This search looks for a crystal with a substitution energy of 4.077 eV, within 0.300 eV, among 15 point defects in crystals that contain boron. Each candidate in turn gets an HSE06 calculation in the unnamed code.

From earlier calculations, the distance to the site's neighbours of every candidate is already known:

| candidate | crystal structure | defect | mean distance to neighbours (Å) |
|---|---|---|---|
| BN | wurtzite | In-doped, cell of 72 atoms | 1.914 |
| BaGeB2O6 | R-3 | P-doped, cell of 40 atoms | 1.885 |
| HfB2 | P6/mmm | S-doped, cell of 54 atoms | 1.984 |
| NbB | Cmcm | P-doped, cell of 28 atoms | 2.059 |
| CuBC4N4 | P-43m | Ag-doped, cell of 40 atoms | 2.251 |
| SiB3 | Imma | Sn-doped, cell of 32 atoms | 2.170 |
| MnB2 | P6/mmm | Mg-doped, cell of 24 atoms | 2.366 |
| InAg2BSe4 | I-4 | Ga-doped, cell of 32 atoms | 2.449 |
| AgBC4N4 | P-43m | As-doped, cell of 40 atoms | 1.639 |
| CuBSe2 | I-42d | S-doped, cell of 32 atoms | 1.950 |
| B | R-3m | Li-doped, cell of 48 atoms | 2.040 |
| KZn2BBr2O3 | R32 | S-doped, cell of 36 atoms | 1.857 |
| BaBBiS4 | P-1 | In-doped, cell of 42 atoms | 2.444 |
| W2B | I4/mcm | Nb-doped, cell of 24 atoms | 2.774 |
| ScB2 | P6/mmm | Lu-doped, cell of 54 atoms | 2.550 |

Earlier results for point defects in crystals that contain boron show that those with a larger distance to the site's neighbours mostly have a lower substitution energy. This guides the choice of the next candidate.

A calculation on S-doped HfB2 opens the search and returns 5.550 eV.

Since the value is too high, the next choice is P-doped NbB, with a larger distance to the site's neighbours of 2.059 Å. The calculation returns 0.772 eV.

Joining the last two results by a straight line gives a distance to the site's neighbours of roughly 2.007 Å. We take Li-doped B (2.040 Å), the nearest candidate left, and obtain 4.223 eV.

This crystal is the one the search looks for, so the search ends here.